### Searching crystals that contain gallium for a wanted maximum zone-centre phonon frequency without LO shift

Among 13 crystals that contain gallium, we look for one whose maximum zone-centre phonon frequency without LO shift comes to 449 cm⁻¹, with a tolerance of 20 cm⁻¹. We compute the maximum zone-centre phonon frequency without LO shift candidate by candidate, using SevenNet-0+D3(BJ) in SevenNet. Earlier calculations supply the bulk modulus for all candidates, and I list them here.

| candidate | bulk modulus (GPa) |
|---|---|
| Ga6In2Se5S3 (P3m1) | 30.8 |
| Ga4BiSb3 (P-4m2) | 46.7 |
| TaNbGa2O8 (P2) | 189.7 |
| GaIn6As6P (Imm2) | 53.3 |
| Ga7InS8 (P3m1) | 32.8 |
| YScGaN3 (P3m1) | 207.3 |
| AlGa3Sb2As2 (P3m1) | 55.0 |
| Ga2InN3 (Immm) | 204.7 |
| SrLi3GaTe4 (P-43m) | 24.9 |
| Ga8Se5S3 (P3m1) | 27.5 |
| AlGaSbN3 (Cc) | 127.1 |
| GaInTeSe (R3m) | 26.8 |
| Mg2GaAgSe4 (I-42m) | 50.5 |

Earlier results show a trend for crystals that contain gallium. When their bulk modulus is higher, their maximum zone-centre phonon frequency without LO shift is mostly higher as well, so I let this guide the choice.

We begin the search with AlGa3Sb2As2. Its maximum zone-centre phonon frequency without LO shift comes out as 291 cm⁻¹.

Since the last value is too low, the next candidate is TaNbGa2O8, with a higher bulk modulus of 189.7 GPa. We obtain 787 cm⁻¹.

Since the last value is too high, the next candidate is AlGaSbN3, with a lower bulk modulus of 127.1 GPa. We obtain 735 cm⁻¹.

The search toward the target of 449 cm⁻¹ ends without a match. Based on the results and the rule I follow, the bulk modulus should lie between 55.0 GPa and 127.1 GPa, but none of the candidates I have not yet tried falls there. The closest value belongs to AlGa3Sb2As2: 291 cm⁻¹.